At which biaxial strain in the (001) plane does the in-plane stress of KTcO4 (I4_1/a) reach 0.346 GPa, within 0.070 GPa? Calculations with rSCAN in VASP 6.6.1 answer this. Runs are possible only at -1.6, -0.8, +0.8 and +1.6 %.

The first run, at +1.6 %, gives 0.628 GPa. So far the value is too high. It is known that more stretching needs more tensile stress. This points to +0.8 % as the next setting. The result is 0.337 GPa. The result is close enough to the target. No further runs are needed. Interpolation between the runs puts exactly 0.346 GPa at about +0.825 %.